Target: mean nearest-neighbour distance of AlPbH2O2F3 (P-1) equal to 1.481 Å ± 0.001 Å, varying the biaxial strain in the (001) plane. Method: CHGNet 0.3.0, run in the chgnet package. Only the settings -2.4, -1.2, 0, +1.2 and +2.4 % can be computed.

Starting at 0 %, the result is 1.487 Å.

The setting -1.2 % is chosen next, since the value so far is too high and stretching a crystal usually moves its atoms apart. The calculation at -1.2 % gives 1.481 Å.

With this result the target of 1.481 Å is reached within the tolerance, and the search stops.